**Searching crystals of space group C2/m for a given formation energy**

Which of 14 crystals of space group C2/m has a formation energy of −2.59 eV/atom, within 0.10 eV/atom? To answer this, the candidates are calculated one at a time with r2SCAN in VASP. Earlier calculations give the mean nearest-neighbour distance for every candidate. They are listed below.

```
candidate    mean nearest-neighbour distance (Å)
Nb3CN2                                      2.19
Hf4Ti4C5                                    2.17
YSc2InN4                                    2.28
BaBiO3                                      2.27
Sr2TaInO6                                   2.11
ReW7                                        2.73
Cd3SnTe2Se2                                 2.89
BiS2                                        2.42
KTlPb2I6                                    3.29
LaTaPb2O6                                   2.13
W3MoSi6Ge2                                  2.60
La2YAlO6                                    2.05
MgCd5Te6                                    2.93
RhRu2                                       2.63
```

For crystals of space group C2/m, a larger mean nearest-neighbour distance mostly goes with a higher formation energy. The search uses this as a guide. The first calculation is for Hf4Ti4C5. Its formation energy is −0.88 eV/atom. The value is too high. So the search moves to a smaller mean nearest-neighbour distance. The next candidate is La2YAlO6 (2.05 Å), which gives −3.68 eV/atom. By a linear estimate, the target needs a mean nearest-neighbour distance of about 2.10 Å. Among the remaining crystals, Sr2TaInO6 is closest (2.11 Å). It gives −3.00 eV/atom. Since this is too low, LaTaPb2O6 is chosen next. Its mean nearest-neighbour distance, 2.13 Å, is larger. It gives −2.56 eV/atom. This crystal is the one sought. The search took four runs.